## Looking for the right formation energy among crystals that contain strontium

Among 17 crystals that contain strontium, we calculate the formation energy of one candidate at a time with PBE in VASP 6.6.1, looking for one within 0.10 eV/atom of -1.76 eV/atom. Each candidate's mean atomic mass is known in advance, as the table shows:

| candidate | structure | mean atomic mass (u) |
|---|---|---|
| Sr3Cd | Fm-3m | 93.82 |
| BaSrAg4As4 | I4_1/amd | 95.61 |
| BaSrCuTeO2 | P4mm | 74.68 |
| SrBiClO2 | Cmcm | 72.81 |
| Ba2Sr2ZrHf3O12 | P-1 | 63.43 |
| BaSrZr2O6 | Amm2 | 50.34 |
| Sr2HfSnO6 | Fm-3m | 56.84 |
| Sr2RhO4 | I4/mmm | 48.88 |
| SrAg4Au | P-6m2 | 119.35 |
| BaSr2Ti3O9 | P3m1 | 40.01 |
| BaSrMgReO6 | F-43m | 53.15 |
| Sr3HfMn2O9 | P4/mmm | 46.35 |
| SrGe2PbO6 | P4/mmm | 53.61 |
| SrNi4Sn2 | I4/mcm | 79.97 |
| SrPd2SbAs | I4mm | 99.43 |
| BaSr2Sn4PbO12 | I4/mmm | 59.33 |
| SrCaTiNbO6 | F-43m | 36.45 |

The choice is guided by a pattern seen earlier in crystals that contain strontium. Those whose mean atomic mass is higher mostly have a higher formation energy.

1. We start with Ba2Sr2ZrHf3O12, which comes out at -3.38 eV/atom.
2. Since the value falls short, we look for a higher mean atomic mass and choose BaSrAg4As4, with 95.61 u. Its result is -0.47 eV/atom.
3. A straight line through the last two results puts the target at a mean atomic mass of about 81.34 u. Of the crystals left, SrNi4Sn2 comes closest, at 79.97 u, and it gives -0.31 eV/atom.
4. So SrNi4Sn2 went the wrong way. The rule of thumb does not always hold, and the mean atomic mass is only part of the picture. Because the last result is too high, SrBiClO2 is chosen next for its lower mean atomic mass, 72.81 u. It yields -2.03 eV/atom.
5. On a straight line through the last two results, the target falls at a mean atomic mass of about 73.93 u. So we try BaSrCuTeO2, the closest one left at 74.68 u, and get -1.71 eV/atom.

So this is the crystal we set out to find, and it took five runs to get there.